We searched for the shear strain between [0001] and [1-100] at which Fe2W (P6_3/mmc) had a mean nearest-neighbour distance of 2.4437 Å, allowing a deviation of 0.0008 Å. All runs used MACE-MPA-0 in MACE 0.3.16. We could only run calculations at 0, +1.2, +2.4 and +3.6 %, so we limited the search to these settings.

As a starting point we chose 0 %. The result was 2.4494 Å. We had started at one end of the range, and the result there was already too high. Because no setting lay further out on that side, the search could only continue in the other direction. The next run used +2.4 % and returned 2.4385 Å. We drew a straight line through the last two results. It crossed the target at about +1.3 %, so we ran the nearest available setting, +1.2 %, and got 2.4438 Å. This was within the tolerance, so the search stopped here.

For reference, every run from the steps above is collected here in the order it was carried out.

| strain (%) | mean nearest-neighbour distance (Å) |
|---|---|
| 0 | 2.4494 |
| 2.4 | 2.4385 |
| 1.2 | 2.4438 |